Calculations with PBEsol, carried out in SIESTA, are used to find the share of In replaced by Al at which GaIn3P4 (Pm) has a band gap of 1.18 eV, to within 0.02 eV. At settings other than 0, 33.3, 66.7 and 100 %, no runs could be done.

Starting at 0 %, one obtains 0.66 eV. The value from the first run is too low, and that run used the extreme setting. Accordingly, the search continues on the one remaining side with 66.7 %, which gives 1.23 eV. Since the results at 0 % and 66.7 % bracket the target, a run is made at 33.3 %, which lies between them. It yields 1.15 eV. Of the two neighbouring settings 33.3 % and 66.7 %, whose results bracket the target of 1.18 eV, neither lies within the tolerance. The best available value is 1.15 eV, obtained at 33.3 %. A linear interpolation places the target at about 46 %.